# A target volume per atom among crystals of space group I4_1md

The question is which of 14 crystals of space group I4_1md has a volume per atom of 13.1 Å³, within 0.5 Å³. We calculate the volume per atom one candidate at a time, with PBE in VASP 6.6.1. The following table shows the mean atomic mass, which is known for every candidate.

| candidate | mean atomic mass (u) |
|---|---|
| NbAs | 84 |
| NbP | 62 |
| Ti | 48 |
| BeS | 21 |
| ZrB2 | 38 |
| NaCl | 29 |
| ZnO | 41 |
| BAs | 43 |
| RbSi2 | 47 |
| TaAs | 128 |
| CaO | 28 |
| PbS | 120 |
| BN | 12 |
| PrScO | 67 |

We are guided by earlier results for crystals of space group I4_1md, in which those with a higher mean atomic mass mostly show a larger volume per atom.

1. First we calculate CaO and obtain 14.1 Å³.
2. That is too high, so we turn to a crystal with a lower mean atomic mass: BeS, whose mean atomic mass is 21 u. It gives 13.1 Å³.

So this is the crystal in question, and no further candidates need to be checked.